Here we search 13 films with (111) faces for a work function of 4.00 eV, allowing 0.07 eV either way. Every calculation is a PBE run in the unnamed plane-wave code, made for one candidate before moving on.

For each candidate the mean nearest-neighbour distance has been calculated before, and the values are listed in the table.

\begin{tabular}{lrrr}
\hline
candidate & crystal structure & film & mean nearest-neighbour distance (Å) \\
\hline
LiAl3(111) & Cu3Au type & 7.0 Å & 2.8413 \\
Co(111) & fcc & 4.1 Å & 2.3952 \\
YPb3(111) & Cu3Au type & 17.0 Å & 3.3243 \\
La3In(111) & Cu3Au type & 5.9 Å & 3.3460 \\
TaIr3(111) & Cu3Au type & 9.1 Å & 2.6664 \\
Ga2Fe3Pt3(111) & – & 8 Å, Pt at the surface & 2.5588 \\
LaPd3(111) & Cu3Au type & 9.8 Å & 2.9068 \\
MnNi6Pt(111) & – & 8 Å, Mn at the surface & 2.5228 \\
PdSe2(111) & Pa-3 & 11.0 Å & 2.5293 \\
Ni3Pt(111) & – & 8 Å, Pt at the surface & 2.5424 \\
Ni6PtGe(111) & – & 8 Å, Ge at the surface & 2.5281 \\
Pd(111) & fcc & 11.4 Å & 2.7830 \\
Fe3Ge(111) & Cu3Au type & 10.5 Å & 2.5255 \\
\hline
\end{tabular}

We are guided by earlier results for films with (111) faces: within this group, a larger mean nearest-neighbour distance mostly goes with a smaller work function. The first candidate is Ni6PtGe(111), whose work function comes out at 4.90 eV. The result is above the target. The next candidate should have a larger mean nearest-neighbour distance, and LaPd3(111), at 2.9068 Å, gives 3.54 eV. The straight line through the last pair of results reaches the target at a mean nearest-neighbour distance of about 2.7787 Å. We therefore take Pd(111), whose mean nearest-neighbour distance is 2.7830 Å, and find 5.23 eV. A straight line through the last two results puts the target at a mean nearest-neighbour distance of about 2.8731 Å. Of the candidates left, LiAl3(111) (2.8413 Å) comes nearest, and it gives 3.99 eV. This crystal is therefore the one we wanted, found after four runs.